At which biaxial strain in the (010) plane does the density of TiVO4 (Pc) come to 4.42 g/cm³, within 0.01 g/cm³? I tried to answer this with PBEsol calculations in VASP. I could only run the calculations at -3, -1.5, 0, +1.5 and +3 %, so the answer has to come from those settings.

The first calculation, at 0 %, comes out at 4.48 g/cm³. So far the value was too high. It is well established that stretching a crystal usually lowers its density, so the next setting to try was +3 %, and it gave 4.37 g/cm³. Drawing a straight line through the last two results, I expect the target near +1.6 %. I ran the closest available setting, +1.5 %, and got 4.42 g/cm³. This falls within the tolerance, and I stopped there.